The aim is to find, among 11 crystals that contain silver, a crystal whose elastic constant C12 is 39 GPa to within 5 GPa. Candidates are calculated one after another using PET-OMat-S in UPET.

The formation energy of each candidate is known from earlier calculations and is listed below.

```
candidate,structure,formation energy (eV/atom)
NiAgIr2,P4/mmm,0.4062
Co2AgIr,P4/mmm,0.3679
Al4CoNi2Ag,P4/mmm,-0.4376
AlFeNiAg,F-43m,-0.0072
Ni3Ag,Fm-3m,0.2839
Co5Ag6Ir,P3m1,0.3056
GaAg3Au3Sb,R3m,0.0137
Al4Ni2AgRu,P4/mmm,-0.4733
Co2Ni2Ag,R-3m,0.2185
SrAl2Ag,P4/mmm,-0.0762
In3Ag2,P-3m1,-0.0109
```

In earlier results for crystals that contain silver, the formation energy and the elastic constant C12 mostly rise together, so that a higher formation energy tends to accompany a higher elastic constant C12. This informs the choice of candidate.

Calculation begins with In3Ag2, which gives 51 GPa.

The value lies above the target. Moving to a lower formation energy, the next choice is SrAl2Ag (formation energy: −0.0762 eV/atom), with the result 36 GPa.

This candidate satisfies the target within the tolerance, which completes the search after two runs.